Which biaxial strain in the (10-10) plane brings the volume per atom of Ta2Co9W (R3m) to 11.604 Å³, within 0.010 Å³, was established by successive PBEsol calculations with VASP. Calculations are available only at 0, +0.5, +1 and +1.5 %, so the search is confined to these settings.

A first run at 0 % produces 11.385 Å³.

It is known that stretching a crystal usually gives it more volume. As the result so far was too low, the search continued with +1 %, yielding 11.530 Å³.

A linear estimate based on the two most recent runs places the target near +1.51 %, so the next calculation is made at +1.5 %, the closest available setting. It yields 11.604 Å³.

That result falls within the tolerance, which brought the search to an end.